Candidates for a given ionisation energy among films that contain gallium

It is to be found which of 14 films that contain gallium reaches an ionisation energy of 5.015 eV to within 0.030 eV. For this, r2SCAN calculations in GPAW are run on one candidate at a time. The following table lists the mean nearest-neighbour distance of the candidates, taken from earlier calculations.

| candidate | crystal structure | film | mean nearest-neighbour distance (Å) |
|---|---|---|---|
| Al2GaAs3(11-20) | P3m1 | 4.0 Å | 2.3887 |
| AlGaSbAs(11-20) | P3m1 | 6.3 Å | 2.4858 |
| AlGa2SbAs2(100) | I-4m2 | 6.2 Å | 2.4891 |
| Ga2BAs3(11-20) | P3m1 | 7.7 Å | 2.2399 |
| Ga3AlAs4(11-20) | P3m1 | 6.0 Å | 2.4348 |
| GaP(110) | zinc blende | 5.8 Å | 2.3490 |
| Ga2InAs3(010) | Cmc2_1 | 10.6 Å | 2.4590 |
| GaIn2Sb2As(11-20) | P3m1 | 8.8 Å | 2.6402 |
| Ga2GeS(110) | I-42d | 7.9 Å | 2.4001 |
| AlGa2As3(11-20) | P3m1 | 4.0 Å | 2.3923 |
| Ga2InSbAs2(100) | Imm2 | 6.3 Å | 2.5153 |
| GaCuS2(110) | I-42d | 9.4 Å | 2.2543 |
| GaB2As3(100) | Imm2 | 7.2 Å | 2.1111 |
| AlGa4As5(100) | Imm2 | 6.0 Å | 2.4441 |

Among films that contain gallium, a larger mean nearest-neighbour distance has mostly been found together with a lower ionisation energy in earlier results. The choice of the next candidate is guided by this.

A first calculation was made for GaB2As3(100), giving 5.268 eV.

Since the result was too high, Ga2BAs3(11-20) was chosen next for its larger mean nearest-neighbour distance of 2.2399 Å. A value of 5.242 eV was obtained.

The last result lies above the target, which points to a crystal with a larger mean nearest-neighbour distance. GaP(110), at 2.3490 Å, produces 5.681 eV.

Contrary to the rule of thumb, GaP(110) gave a value further from the target, which shows that the mean nearest-neighbour distance does not decide the matter alone. The search was then continued. Since the result was too high, GaIn2Sb2As(11-20) was chosen next for its larger mean nearest-neighbour distance of 2.6402 Å. A value of 4.878 eV was obtained.

Since the result was too low, Ga2InSbAs2(100) was chosen next for its smaller mean nearest-neighbour distance of 2.5153 Å. A value of 5.005 eV was obtained.

This crystal is therefore taken to be the one sought, and the search is concluded after five runs.